# Adjusting the pressure to obtain the required mean nearest-neighbour distance in HgS (rock salt)

This section determines, by PBE calculations in VASP 6.6.1, the pressure that brings the mean nearest-neighbour distance of HgS (rock salt) to 2.72 Å with a tolerance of 0.01 Å. Only the settings 0, 2, 4, 6 and 8 GPa are available for these runs.

A first calculation at 0 GPa returns 2.79 Å.

It is known that pressure usually brings the atoms closer together. With the present value too high, the search therefore moves to 4 GPa, which returns 2.74 Å.

The last two points, joined by a straight line, meet the target at around 5.6 GPa. Taking the nearest available setting, 6 GPa, the result is 2.72 Å.

This is within tolerance of the target, so the search ends here.